For FePt (P4/mmm), the lattice parameter c depends on the pressure. Using PBEsol in VASP, we search for the pressure that gives 2.691 Å, within 0.001 Å. Consider only 0, 1.5, 3 and 6 GPa, since runs at any other setting are not possible here.

The run at 0 GPa returns 2.696 Å. The value so far is too high. Since pressure usually shortens the lattice parameters, the next setting is 1.5 GPa. It gives 2.691 Å. The value is accepted. In total, two runs were made.